**Finding a crystal with the wanted density among crystals that contain tellurium**

We have 12 crystals that contain tellurium and want the one whose density is 6.439 g/cm³, give or take 0.200 g/cm³. Using PBE in the unnamed code, we compute the density candidate by candidate.

The mean atomic mass is already known for every candidate, as listed below.

```
candidate           mean atomic mass (u)
Sn2TeO (P6/mmm)                     95.3
Sn2TeO3 (P4/mmm)                    68.8
Eu3Te (Cu3Au type)                 145.9
CdTe3 (Im-3m)                      123.8
Be3Te4 (I-42m)                      76.8
Ge2SnTe3 (P3m1)                    107.8
MgZn3Te4 (P-4m2)                    91.4
Na3TlTe2 (R3m)                      88.1
NbMo3Te2 (P4/mmm)                  106.0
HgTe (Pm)                          164.1
InTe2 (I4/mmm)                     123.3
CdHg2Te3 (I4/mmm)                  149.4
```

Earlier results for crystals that contain tellurium show that those with a higher mean atomic mass mostly have a higher density. We use this to guide the choice.

1. The first candidate is Be3Te4, and its density comes out as 5.159 g/cm³.
2. The value is too low. Going to a higher mean atomic mass, the next candidate is NbMo3Te2 at 106.0 u, giving 7.279 g/cm³.
3. Drawing a straight line through the two latest results, we expect the target near a mean atomic mass of 94.4 u. We take Sn2TeO (95.3 u) and get 6.265 g/cm³.

This is the crystal we were looking for, found after three runs.